Here the mean nearest-neighbour distance of HfSn3S8 (C2/m) should come out at 2.578 Å, within 0.001 Å. The unknown is the biaxial strain in the (100) plane. We search for it with PBE+D3(BJ) runs in VASP 6.6.1. Only a fixed set of settings is allowed: 0, +0.5, +1 and +1.5 %.

At 0 %, the starting point, the value is 2.565 Å.

The current value is too low. It is known that stretching a crystal usually moves its atoms apart. This points towards +0.5 %, which gives 2.569 Å.

A straight line through the last two runs reaches the target at about +1.62 %. The nearest setting available is +1.5 %. It gives 2.578 Å.

The target is met, so the search finishes.